Screening crystals that contain sulfur for a target mean nearest-neighbour distance

Goal: among 11 crystals that contain sulfur, find one with a mean nearest-neighbour distance of 2.491 Å within 0.010 Å. Each candidate is calculated in turn with LDA using SIESTA.

Listed below: the known mean atomic mass of all candidates.

| candidate | structure | mean atomic mass (u) |
|---|---|---|
| ZrTiS4 | P-4m2 | 44.6 |
| HgPbSeS | P6_3mc | 129.7 |
| Zr3Si4SnS2O14 | Pm | 33.0 |
| Sb2TeSeS | Pm | 96.4 |
| NbSeS | R3m | 68.0 |
| Hf2Se3S | P3m1 | 104.3 |
| ZnS | NiAs type | 48.7 |
| Zn4SeS3 | Pm | 54.6 |
| AgGaS2 | I-42d | 60.4 |
| Li2Ga2TeS3 | C2 | 47.1 |
| TaWSe2S2 | P-6m2 | 97.8 |

For crystals that contain sulfur, a higher mean atomic mass has mostly gone with a larger mean nearest-neighbour distance in earlier results. The choice is guided by that.

With AgGaS2 as the starting point, the result is 2.334 Å.

Below target, so the search moves to a higher mean atomic mass: NbSeS at 68.0 u gives 2.497 Å.

This crystal is the one sought, matching 2.491 Å. The search ends after two runs.